**Tuning the volume per atom of Si7C (P3m1) through the pressure**

The volume per atom of Si7C (P3m1) should come to 16.41 Å³, within 0.05 Å³. I searched for the pressure that does this, using LDA in SIESTA. We can only run it at 0, 1.5, 3 and 6 GPa.

At 0 GPa, the result was 17.31 Å³. So far the value is too high. Since pressure lowers the volume per atom, the next setting should be 3 GPa. It gives 16.83 Å³. From the last two runs, a linear estimate gives roughly 5.6 GPa. So I ran 6 GPa, the nearest setting. That gave 16.40 Å³. This lies within the tolerance of the target. The search took three runs.

All runs are in the table below, first to last.

| pressure (GPa) | volume per atom (Å³) |
|---|---|
| 0 | 17.31 |
| 3 | 16.83 |
| 6 | 16.40 |